### Tuning the minimum optical phonon frequency of MoS2 (R3m) through the biaxial strain in the (0001) plane

Here is our question. At which biaxial strain in the (0001) plane does the minimum optical phonon frequency of MoS2 (R3m) reach 277.28 cm⁻¹, within 0.70 cm⁻¹? We answer it with MACE-MPA-0+D3(BJ) calculations in MACE 0.3.16. Keep in mind that only a few settings are available. They are 0, +0.75, +1.5 and +2.25 %.

First we try 0 %. We obtain 290.38 cm⁻¹.

The first run sat at one end of the range of settings, and its result came out too high. That leaves settings on one side only. The next run, at +1.5 %, gives 281.64 cm⁻¹.

Let us use a straight line through the last two results. It suggests about +2.25 %. The closest setting we can run is +2.25 %. The result there is 276.93 cm⁻¹.

This value lies within the tolerance. The search ends after three runs.